**Target Young's modulus among crystals of space group C2/m**

The search covers 9 crystals of space group C2/m and looks for a Young's modulus of 247.8 GPa within 8.0 GPa. Each candidate is calculated in turn with PBEsol in VASP.

From earlier calculations, the candidates have the following values of formation energy:

\begin{tabular}{lr}
\hline
candidate & formation energy (eV/atom) \\
\hline
Al2GaCu3O6 & -1.9013 \\
YSc4N5 & -2.0144 \\
K2LaAlTe4 & -0.9823 \\
CaMgC2N4 & -0.8063 \\
GeSn3O8 & -1.7535 \\
In2IBr & -0.6566 \\
CdCu2SnO4 & -1.0759 \\
SrHfRu4Si4 & -0.6737 \\
AlInCu2O4 & -1.6169 \\
\hline
\end{tabular}

In earlier results on crystals of space group C2/m, formation energies and Young's moduli mostly move in opposite directions, a higher formation energy going with a lower Young's modulus. The search relies on this.

The search starts with K2LaAlTe4, whose Young's modulus comes out as 40.0 GPa. The result lies below the target, so the search moves to a lower formation energy. YSc4N5, at -2.0144 eV/atom, gives 368.4 GPa. A straight line through the last two results puts the target at a formation energy of about -1.6354 eV/atom. Of the remaining candidates, AlInCu2O4 comes nearest (-1.6169 eV/atom) and gives 145.6 GPa. The last two results give a linear estimate of about -1.7992 eV/atom for the formation energy, so GeSn3O8, at -1.7535 eV/atom, is next. It gives 246.4 GPa. The crystal therefore meets the target 247.8 GPa, which completes the search.